**Screening crystals of space group R-3m by elastic constant C33**

Among 9 crystals of space group R-3m, we look for an elastic constant C33 of 460 GPa, within 10 GPa. Calculations with PET-OMat-S in UPET test the candidates one after another.

Below is the mean nearest-neighbour distance of each candidate, taken from earlier calculations.

```
candidate,mean nearest-neighbour distance (Å)
AuIrSe2,2.4614
LiGaS2,2.5244
NiSnTe2,2.7932
Ti7CN6,2.1280
YGaN2,2.2761
Ni4Pt,2.4897
MnAl2CoPt4,2.6304
NaLi6Sc,2.9903
TiNb6N7,2.2003
```

Earlier results for crystals of space group R-3m show a trend. Those with a larger mean nearest-neighbour distance mostly have a lower elastic constant C33. This guides the choice.

1. For Ni4Pt, the first candidate, the calculation gives 362 GPa.
2. Too low. We move to a smaller mean nearest-neighbour distance and pick TiNb6N7 (2.2003 Å). The result is 324 GPa.
3. The result for TiNb6N7 moved away from the target. The rule of thumb failed here. Mean nearest-neighbour distance is not all that counts. The search goes on. To raise the result, a crystal with a smaller mean nearest-neighbour distance is required, and Ti7CN6, with 2.1280 Å, is selected. It gives 462 GPa.

This is within the tolerance. It is the crystal we were looking for.